Crystals of three elements: screening for a target Young's modulus

The task is to find which of 13 crystals of three elements has a Young's modulus of 46.72 GPa, within 10.00 GPa. The Young's modulus is calculated for one candidate at a time with PET-OMat-S in UPET. Earlier calculations provide the volume per atom for every candidate, as given in the following table.

```
candidate         volume per atom (Å³)
Pd3PtGe4 (Pm)                     16.7
B5Sb3As2 (Imm2)                   16.6
Si4SnC (P2/c)                     18.2
CoAuSn2 (Pmma)                    20.2
TaWN (R-3m)                       12.8
ZnCd3Se4 (P-43m)                  28.2
Ta2NbC3 (C2/c)                    11.3
LuPtSn2 (P4/mmm)                  21.6
CrMoC (I-4m2)                     11.4
ZnBe4Pd (F-43m)                    9.8
ZnCr4Ga (P4/nmm)                  12.8
In3AsP2 (Pmm2)                    27.5
Ti3MoN2 (Imm2)                    12.5
```

Previous results for crystals of three elements point to an opposing tendency, namely that a larger volume per atom mostly accompanies a lower Young's modulus. This informs the choice. For CoAuSn2, the first candidate, the calculation gave 90.88 GPa. As the value is too high, the search moved to a larger volume per atom, choosing LuPtSn2 (21.6 Å³). The calculation gave 79.91 GPa. The straight line through the two latest results met the target at a volume per atom of about 25.8 Å³, and In3AsP2, at 27.5 Å³, was the nearest candidate left. It gave 74.64 GPa. The value lies above the target. The next calculation was for ZnCd3Se4, which has a larger volume per atom (28.2 Å³), and the result was 47.45 GPa. The result matches the target of 46.72 GPa, so this is the crystal that was looked for. The search took four runs.